**Finding the shear strain between [0001] and [11-20] that gives W5Mo2N7 (P-6m2) the wanted mean nearest-neighbour distance**

Using PBEsol in VASP, we look for the shear strain between [0001] and [11-20] at which the mean nearest-neighbour distance of W5Mo2N7 (P-6m2) equals 2.153 Å to within 0.002 Å. Keep in mind that calculations are available only at 0, +1.5, +3 and +4.5 %, so the answer has to be one of these settings.

Starting at 0 %, we find 2.164 Å. Result of the first run, at an extreme setting: too high. Settings on one side are therefore excluded, and +3 % is run next. It gives 2.140 Å.

Drawing a straight line through the last two results, we expect the target at about +1.4 %. The nearest setting we can use is +1.5 %, and it gives 2.152 Å. This is within the tolerance, so the search stops here.